At what biaxial strain in the (10-10) plane does the density of BaZrN2 (R-3m) reach 6.93 g/cm³, within 0.02 g/cm³? We answer this with PBEsol calculations in GPAW. Runs are limited to -1.6, -0.8, 0, +0.8 and +1.6 %, and no intermediate settings are available.

At 0 %, the starting point, the result is 6.84 g/cm³. Physically, stretching a crystal usually lowers its density. As the value so far is too low, the next run was made with −1.6 %, which yields 7.00 g/cm³. A straight line through the last two runs reaches the target at about −0.90 %. The nearest available setting is −0.8 %, which gives 6.92 g/cm³. The result is within the tolerance of the target value, so no further runs are needed.